Among 8 crystals of space group P-3m1, one with a minimum direct gap of 2.108 eV, within 0.040 eV, was sought by calculating candidates in sequence with FLEUR MaX-R8.1 and LDA. The geometry of each crystal comes from a prior relaxation with PBEsol. For all candidates the mean atomic mass is known beforehand, as shown here.

```
candidate	mean atomic mass (u)
Lu2InN3	84
CsAu3Se2	147
CaMg2Bi2	101
RbAu3Se2	139
KAu3Se2	131
LuF3	58
ScGa2InO6	40
SrMg2As2	57
```

Among crystals of space group P-3m1, a higher mean atomic mass has mostly gone with a smaller minimum direct gap in earlier results. This guided the choice of candidates.

I began with CaMg2Bi2, which gave 0.480 eV. With the result too low, a lower mean atomic mass was called for, and SrMg2As2 (57 u) came next, giving 1.441 eV. As the result was below the target, the next candidate needed a lower mean atomic mass. ScGa2InO6, with 40 u, gave 2.285 eV. I found no crystal that meets the target of 2.108 eV. Judging by the values obtained and by the rule used to choose candidates, the sought crystal would have a mean atomic mass from 40 u to 57 u. None of the candidates not yet computed lies in this interval. Of those computed, ScGa2InO6 came closest, with 2.285 eV.